The band gap of crystals of space group R3m and the search for a given value

I searched 11 crystals of space group R3m for a band gap of 1.107 eV, allowing 0.100 eV. The calculations were made with r2SCAN in GPAW 26.7.0, one candidate after another. For the structures themselves, I relied on an earlier relaxation with PBE. The mean atomic mass is already known for every candidate and is listed below:

```json
[
  {"candidate": "ZnCdSe2", "mean atomic mass (u)": 83.93},
  {"candidate": "CdHgTeSe", "mean atomic mass (u)": 129.89},
  {"candidate": "KNbO3", "mean atomic mass (u)": 36.00},
  {"candidate": "VAlC2", "mean atomic mass (u)": 25.49},
  {"candidate": "Li2Zn2AsP", "mean atomic mass (u)": 41.76},
  {"candidate": "ZnHgTeSe", "mean atomic mass (u)": 118.14},
  {"candidate": "SrZrHfPbO6", "mean atomic mass (u)": 66.05},
  {"candidate": "CsGeCl3", "mean atomic mass (u)": 62.38},
  {"candidate": "YAuTe2", "mean atomic mass (u)": 135.27},
  {"candidate": "Zn2SeS", "mean atomic mass (u)": 60.45},
  {"candidate": "CsGeI3", "mean atomic mass (u)": 117.25}
]
```

To choose the next candidate, I relied on earlier results for crystals of space group R3m: those with a higher mean atomic mass mostly show a smaller band gap.

The first calculation, for ZnHgTeSe, gave 0.000 eV.

To bring the value up, the next crystal needed a lower mean atomic mass. I took ZnCdSe2, with 83.93 u, and the result was 1.089 eV.

That result identifies the crystal I was looking for, and no further candidates were examined.